# Search over biaxial strain in the (001) plane for a target strain normal to the plane in ZrTiO4 (I-4m2)

The task is to find the biaxial strain in the (001) plane at which the strain normal to the plane of ZrTiO4 (I-4m2) reaches 0.780 %, within 0.200 %, using rigid-ion Morse calculations in LAMMPS. Runs are possible at -1.6, -0.8, +0.8 and +1.6 % only, so the answer has to be one of these settings.

A first run is made at -1.6 % and gives 1.750 %. With the value too high, the choice of the next setting follows from the fact that a crystal that is stretched in a plane usually gets thinner across it. It is +0.8 %, with a result of -0.768 %. A straight line through the last two runs reaches the target at about -0.68 %. The nearest available setting is -0.8 %, which gives 0.830 %. With this value inside the tolerance, the search stops after three runs.